The question is at which biaxial strain in the (001) plane the volume per atom of PdSi (Pnma) comes to 14.439 Å³, within 0.020 Å³. It is settled by PET-OMAD-S calculations run in UPET 0.3.1. The settings open to us are limited to -1.5, -0.75, 0, +0.75 and +1.5 %.

Starting at 0 %: 14.527 Å³.
Current result too high, and stretching a crystal usually gives it more volume, so the search moves to -0.75 %. Result: 14.425 Å³.
This is within the tolerance, so the search ends.
Exactly 14.439 Å³ would need about -0.647 %, interpolated between the runs.